Which biaxial strain in the (001) plane gives K3TaNb2O9 (Cmmm) a band gap of 1.682 eV, within 0.005 eV? This is found by calculation, with PBEsol in GPAW 26.7.0. No setting other than -0.8, 0, +0.8 and +1.6 % can be run.

Starting at 0 %, the value comes out at 1.663 eV.
Too low. The direction is not yet known, so a second run is made at +0.8 %. It gives 1.625 eV.
The step took the value further off. On the other side, at -0.8 %, the result is 1.680 eV.
That meets the target of 1.682 eV within the tolerance, so no further runs are needed.